The minimum direct gap of BaHfSi3O9 (P-6c2) should come to 6.48 eV, within 0.02 eV. The biaxial strain in the (0001) plane that achieves this is sought with HSE06@PBE in GPAW. These calculations used structures already relaxed with r2SCAN. Runs are possible only at -0.8, 0, +0.8 and +1.6 %.

A first calculation at 0 % returns 6.73 eV. Above target. A second run at +1.6 % is needed to see the direction, and it gives 6.47 eV. Here the search ends, since the result is within the tolerance. For exactly 6.48 eV, interpolation between runs gives about +1.538 %.